### TiHClO (Pmm2): search over biaxial strain in the (001) plane for a target strain normal to the plane

Goal: a strain normal to the plane of 0.798 % (within 0.090 %) for TiHClO (Pmm2), to be reached by adjusting the biaxial strain in the (001) plane. All runs used PBEsol in GPAW. Runs were possible only at -1.6, -0.8, +0.8 and +1.6 %.

The series began at +1.6 %, with a result of -1.078 %.

Since the value was too low and a crystal that is stretched in a plane usually gets thinner across it, the setting was moved to -0.8 %. That run gave 0.449 %.

A straight line through the last two runs reached the target at about -1.35 %. The nearest available setting was -1.6 %, which gave 0.813 %.

Target reached at -1.6 % with 0.813 %, after three runs.